# Selecting crystals of space group P6_3/mmc that contain palladium by formation energy

The formation energy of 11 crystals of space group P6_3/mmc that contain palladium is calculated one by one with r2SCAN in VASP until one comes to -0.900 eV/atom within 0.040 eV/atom.

For each candidate, the volume per atom is known from earlier calculations:

```
candidate  volume per atom (Å³)
CoPd3                    14.216
ThHfPd6                  17.162
BaPdSe3                  26.248
InPd2                    16.732
PdCN2                    11.232
HfPd3                    15.752
BaPdO3                   14.825
Pd2Si                    14.152
BaPdS3                   23.256
Pd2Ge                    14.958
ThPd3                    18.560
```

In earlier results for crystals of space group P6_3/mmc that contain palladium, those whose volume per atom is larger mostly have a lower formation energy. The selection follows this rule, restricted to crystals of space group P6_3/mmc that contain palladium.

1. A first calculation for ThPd3 yields -0.960 eV/atom.
2. This is too low, so a crystal with a smaller volume per atom is next: InPd2, with 16.732 Å³. It gives -0.530 eV/atom.
3. Drawing a straight line through the last two results gives a volume per atom near 18.305 Å³. ThHfPd6, with 17.162 Å³, is the closest left and gives -0.895 eV/atom.

The search stops here, since this crystal meets the target. Total: three runs.